The aim is to find, among 14 crystals that contain indium, a crystal whose formation energy is within 0.080 eV/atom of -0.578 eV/atom. Each candidate is calculated in turn with PBE in Quantum ESPRESSO.

Earlier calculations give the following values of mean nearest-neighbour distance for the candidates.

```
candidate           mean nearest-neighbour distance (Å)
InAg7O4 (C2/m)                                   2.1145
Al2InAsP2 (P3m1)                                 2.4498
ScInN2 (P4/mmm)                                  2.2973
ScInN2 (Amm2)                                    2.2632
Sc2GaInO6 (P-3m1)                                2.0814
GaIn3Cd2O8 (R-3m)                                2.1242
Zn2InAuSe4 (I-42m)                               2.5338
InCu2Sb (P-6m2)                                  2.6248
Sc2GaInSe6 (P-3m1)                               2.6678
Al4InP5 (R3m)                                    2.3945
ScGa2InO6 (R3)                                   1.9873
InCoAgPd3 (P3m1)                                 2.6923
In2SbP (R3m)                                     2.6560
Ga4In2As5P (Pm)                                  2.4816
```

Among crystals that contain indium, a larger mean nearest-neighbour distance has mostly gone with a higher formation energy in earlier results. The choice is guided by this. First, InCoAgPd3 is calculated, giving -0.112 eV/atom. Too high. The next candidate has a smaller mean nearest-neighbour distance: Zn2InAuSe4, at 2.5338 Å, gives -0.489 eV/atom. A straight line through the last two results puts the target at a mean nearest-neighbour distance of about 2.4964 Å. Of those left, Ga4In2As5P (2.4816 Å) comes nearest and gives -0.304 eV/atom. Contrary to the rule of thumb, the result moved away from the target with Ga4In2As5P. Factors other than the mean nearest-neighbour distance play a role, and we go on. Being too high, the result calls for a smaller mean nearest-neighbour distance. Al4InP5, with 2.3945 Å, gives -0.537 eV/atom. This result is within tolerance of the target, so this is the crystal sought.